The task is to pick from 11 crystals that contain bromine the one whose maximum zone-centre phonon frequency without LO shift is 103.41 cm⁻¹, to within 20.00 cm⁻¹. Each candidate in turn is calculated with PET-MAD-S 1.6, using UPET.

Earlier calculations give the bulk modulus of each candidate:

| candidate | bulk modulus (GPa) |
|---|---|
| K2IBr (P4/mmm) | 19.95 |
| Ta2Br (C2/m) | 135.14 |
| Au4BrN (I-4m2) | 92.44 |
| CsBr (CsCl type) | 13.56 |
| Cs3RbI2Br2 (R-3m) | 9.78 |
| KSnPBr2 (P-6m2) | 28.64 |
| NaSnBr2F (P4/mmm) | 27.63 |
| CuBr (zinc blende) | 52.67 |
| Li4BrN (R-3m) | 38.40 |
| K2PbBr6 (P4/mnc) | 13.53 |
| NaSr2CBr (P4mm) | 20.61 |

A guide for crystals that contain bromine: when the bulk modulus is higher, the maximum zone-centre phonon frequency without LO shift is mostly higher. Earlier results show this.

First comes Ta2Br, with a result of 197.21 cm⁻¹.

We need to come down, so we choose Au4BrN, whose bulk modulus is lower, at 92.44 GPa. This gives 491.51 cm⁻¹.

With Au4BrN, the value moved away from the target. So the bulk modulus does not settle the result by itself. We keep searching. We need to come down, so we choose Cs3RbI2Br2, whose bulk modulus is lower, at 9.78 GPa. This gives 95.90 cm⁻¹.

The target was 103.41 cm⁻¹, and this crystal meets it. We stop after three runs.